### ZnS (zinc blende): finding the strain along [111] under uniaxial stress that gives a chosen volume per atom

At which strain along [111] under uniaxial stress does the volume per atom of ZnS (zinc blende) come to 19.76 Å³, within 0.01 Å³? I answered this with MS2 calculations in GPAW 26.7.0. Runs can be done at -0.75, 0, +0.75 and +1.5 % and at no other setting.

The first run, at 0 %, gave 19.61 Å³.

The current value is too low. Stretching a crystal usually gives it more volume, so I chose +1.5 % as the next setting. It gave 19.76 Å³. Since this lies within the tolerance, no further runs were needed. The search took two runs in total.